It is to be determined at which biaxial strain in the (001) plane the minimum optical phonon frequency of ScPO4 (I-4) is 40.17 cm⁻¹, with a tolerance of 2.00 cm⁻¹. PBE calculations in the unnamed plane-wave code are used for this. The runs are limited to 0, +0.8, +1.6 and +2.4 %, and no other settings can be calculated.

A first run was made at 0 %, giving 13.42 cm⁻¹. Since the first run, at an extreme setting, gave a value that was too low, the settings on one side only are left. The next run is made with +0.8 %, giving 29.81 cm⁻¹. A linear estimate from the last two runs places the target near +1.31 %. The closest available setting is +1.6 %, where 39.93 cm⁻¹ was obtained. This agrees with the target of 40.17 cm⁻¹ within the tolerance. The search is therefore completed, after three runs.